Among 13 films that contain silicon, we want one whose work function comes to 4.187 eV, within 0.040 eV. Calculations run one candidate at a time with PBE in GPAW.

Earlier calculations give the mean nearest-neighbour distance of each candidate, listed below.

```json
[
  {"candidate": "SnGeSiC(11-20)", "crystal structure": "R3m", "film": "5.7 Å", "mean nearest-neighbour distance (Å)": 2.067},
  {"candidate": "ScVSi4(110)", "crystal structure": "F222", "film": "8.4 Å", "mean nearest-neighbour distance (Å)": 2.505},
  {"candidate": "TiNiSi4(11-20)", "crystal structure": "R-3m", "film": "7.3 Å", "mean nearest-neighbour distance (Å)": 2.349},
  {"candidate": "Co2NiSi6(100)", "crystal structure": "Immm", "film": "3.8 Å", "mean nearest-neighbour distance (Å)": 2.303},
  {"candidate": "WSiGe(110)", "crystal structure": "–", "film": "12 Å, Ge at the surface", "mean nearest-neighbour distance (Å)": 2.568},
  {"candidate": "ZrBeSi(11-20)", "crystal structure": "P6_3/mmc", "film": "5.6 Å", "mean nearest-neighbour distance (Å)": 2.368},
  {"candidate": "HfPtSi2(010)", "crystal structure": "Pmc2_1", "film": "20.4 Å", "mean nearest-neighbour distance (Å)": 2.556},
  {"candidate": "Mn2GaSi(100)", "crystal structure": "Pmn2_1", "film": "7.7 Å", "mean nearest-neighbour distance (Å)": 2.437},
  {"candidate": "Co2WSi3(111)", "crystal structure": "–", "film": "12 Å, W at the surface", "mean nearest-neighbour distance (Å)": 2.318},
  {"candidate": "TiSiGe(001)", "crystal structure": "C2/c", "film": "8.7 Å", "mean nearest-neighbour distance (Å)": 2.537},
  {"candidate": "Zr9Si4As2(100)", "crystal structure": "–", "film": "11 Å, As at the surface", "mean nearest-neighbour distance (Å)": 2.677},
  {"candidate": "SiGe2Pb(11-20)", "crystal structure": "R3m", "film": "6.3 Å", "mean nearest-neighbour distance (Å)": 2.487},
  {"candidate": "NbWSi2Ge2(010)", "crystal structure": "Amm2", "film": "4.7 Å", "mean nearest-neighbour distance (Å)": 2.587}
]
```

Past results for films that contain silicon point the way: a larger mean nearest-neighbour distance has mostly come with a smaller work function, and the choice follows from that.

The first candidate is Zr9Si4As2(100), and its work function comes out as 3.691 eV. Too low a value calls for a smaller mean nearest-neighbour distance. The candidate SiGe2Pb(11-20), with 2.487 Å, is calculated next and gives 4.196 eV. That fits the target of 4.187 eV, so this crystal is the answer.